Selecting a crystal from crystals of space group I4mm by its longitudinal speed of sound

In this protocol the longitudinal speed of sound of 10 crystals of space group I4mm is calculated one crystal after the other with r2SCAN in the unnamed code until one of them reaches 7.9 km/s within 0.1 km/s. Earlier calculations provide the mean nearest-neighbour distance for every candidate, and these values are collected in the table below.

```
candidate    mean nearest-neighbour distance (Å)
Ba4I2BrClF4                                2.918
BaCa3Cl4F4                                 2.590
TiAlRu                                     2.611
BaSr2CaSb2O                                2.825
Fe2Si3Ge                                   2.342
WSiGe                                      2.620
BaSr3Sb2O                                  2.921
TiAlIr                                     2.621
SrPdGe3                                    2.677
NbVMo                                      2.681
```

Among crystals of space group I4mm, a larger mean nearest-neighbour distance has in earlier results mostly gone together with a lower longitudinal speed of sound. The search uses this to decide which candidate to try.

For TiAlRu, with which the search opens, the result is 6.7 km/s. Since the result lies below the target, we turn to a crystal with a smaller mean nearest-neighbour distance, namely BaCa3Cl4F4 at 2.590 Å. It gives 4.7 km/s. Contrary to the guiding rule, BaCa3Cl4F4 moved the result away from the target, indicating that more than the mean nearest-neighbour distance is involved. We continue with the remaining candidates. Because the last result is too low, we move to Fe2Si3Ge, whose mean nearest-neighbour distance of 2.342 Å is smaller. The calculation yields 7.9 km/s. The crystal therefore matches the target within the tolerance and is the one the search was looking for.